The task is to pick out, from 8 crystals that contain arsenic, one with an estimated Vickers hardness of 4.7 GPa within 0.1 GPa. The candidates are calculated singly with SevenNet-l3i5 in SevenNet.

From previous calculations we know the bulk modulus for every candidate. Here they are:

<table>
<tr><th>candidate</th><th>structure</th><th>bulk modulus (GPa)</th></tr>
<tr><td>Ga2InSbAs2</td><td>P3m1</td><td>44</td></tr>
<tr><td>GaIn3As2N2</td><td>R3m</td><td>74</td></tr>
<tr><td>GaInAs2</td><td>P3m1</td><td>50</td></tr>
<tr><td>Al4As3P</td><td>Amm2</td><td>72</td></tr>
<tr><td>AlAs</td><td>zinc blende</td><td>64</td></tr>
<tr><td>InAs</td><td>wurtzite</td><td>50</td></tr>
<tr><td>Al5AsP4</td><td>Imm2</td><td>83</td></tr>
<tr><td>Al2In3As3P2</td><td>Cm</td><td>59</td></tr>
</table>

For crystals that contain arsenic, past results suggest that a higher estimated Vickers hardness usually comes with a higher bulk modulus. We pick candidates with that in mind.

1. The first candidate is GaInAs2, and it gives 3.7 GPa.
2. The value is too low, so we went for AlAs, which has a higher bulk modulus of 64 GPa. It gives 4.7 GPa.

With that, we have found the crystal we wanted, and no further candidates need checking.